This part searches for a value of the pressure that brings the volume per atom of ZnS (P6_3mc) to 18.946 Å³. Results within 0.050 Å³ count as a match. The method is HSE06, and the program is the unnamed code. Runs are possible only at the following settings: 0, 1.5, 3 and 4.5 GPa.

At 0 GPa, the first run gives 19.965 Å³. So far the result is too high. Since pressure lowers the volume per atom, the next setting should be 1.5 GPa. The run with 1.5 GPa gives 19.585 Å³. The last two runs define a straight line. This line reaches the target at roughly 4.0 GPa. The run at the nearest setting, 4.5 GPa, gives 18.923 Å³. This value is close enough to 18.946 Å³. No further runs are needed.